Selection from crystals of space group P6_3mc by maximum zone-centre phonon frequency without LO shift

Target: a maximum zone-centre phonon frequency without LO shift of 626.9 cm⁻¹ within 20.0 cm⁻¹, among 14 crystals of space group P6_3mc. Each candidate was calculated individually with MACE-MPA-0 using MACE. For each candidate, the bulk modulus is available from earlier calculations and is given in the following table.

| candidate | bulk modulus (GPa) |
|---|---|
| NbAlWC | 184 |
| HfSiC2 | 154 |
| CrAlWC | 210 |
| CrAlMoC | 182 |
| ZrAlWC | 154 |
| VAlC2 | 180 |
| TiMoSiC | 166 |
| BaIn2SbP | 37 |
| NdAuPb | 66 |
| MgZnSe2 | 50 |
| NbCrAlC | 179 |
| Zn2HgS3 | 60 |
| LiZnGe | 47 |
| TiAlWC | 213 |

For crystals of space group P6_3mc, earlier results indicate that the maximum zone-centre phonon frequency without LO shift tends to be higher when the bulk modulus is higher. This was used to select the next candidate. First, Zn2HgS3 was calculated. The result is 311.4 cm⁻¹. Too low. Moving to a higher bulk modulus, the next candidate is NbAlWC (184 GPa), which yields 511.2 cm⁻¹. Since the value falls short of the target, TiAlWC was taken next because of its higher bulk modulus of 213 GPa. The result is 621.2 cm⁻¹. This crystal is the one sought, and the search ends after three runs.